We look for a band gap of 1.90 eV, within 0.20 eV, among 14 crystals that contain hafnium. Each candidate gets its own LDA calculation in GPAW 26.7.0. All structures come from an earlier relaxation with PBEsol. The following table gives the mean atomic mass, known in advance, for all candidates:

| candidate | mean atomic mass (u) |
|---|---|
| HfTiSi2 (Pmn2_1) | 70.6 |
| ZrHfO4 (I4_1/a) | 55.6 |
| ZrHfO4 (Cmmm) | 55.6 |
| Hf2GeN4 (Pm) | 69.4 |
| HfSiO4 (P-6m2) | 45.1 |
| ZrHfNiSi2 (I-4m2) | 76.9 |
| ZrHf2SnO8 (Pmmm) | 57.9 |
| HfCu2HgS4 (I-42m) | 79.3 |
| HfTiO4 (Cmmm) | 48.4 |
| Hf3Sn3N8 (R3) | 71.7 |
| HfO2 (Pbca) | 70.2 |
| HfCoBi (half-Heusler) | 148.8 |
| Hf3Si3N8 (P-6) | 52.3 |
| Hf2GeSnO8 (Cmmm) | 56.4 |

For crystals that contain hafnium, mean atomic mass and band gap mostly move in opposite directions in earlier results. A higher mean atomic mass thus points to a smaller band gap. This rule is limited to crystals that contain hafnium. ZrHfNiSi2 is calculated first and gives 0.00 eV. The value falls short. A lower mean atomic mass should help, so HfTiO4 (48.4 u) is next. It gives 1.97 eV. Its result lies within the tolerance of the target value, 1.90 eV. This crystal is the one sought.